We search for the pressure that brings the band gap of KTaO3 (cubic perovskite) to 2.159 eV, within 0.010 eV, using PBEsol calculations in FLEUR MaX-R8.1. The available settings are limited to 0, 5, 10, 15 and 20 GPa.

We start at 0 GPa and obtain 2.133 eV. With the value of the first run too low at the extreme setting, the search can proceed in one direction only. It continues with 5 GPa, giving 2.181 eV. None of the available settings meets the target. The results for 0 GPa and 5 GPa, which are neighbours, enclose 2.159 eV but both lie outside the tolerance. Of the two, 5 GPa is closer, with 2.181 eV. Linear interpolation gives an estimate of about 2.7 GPa.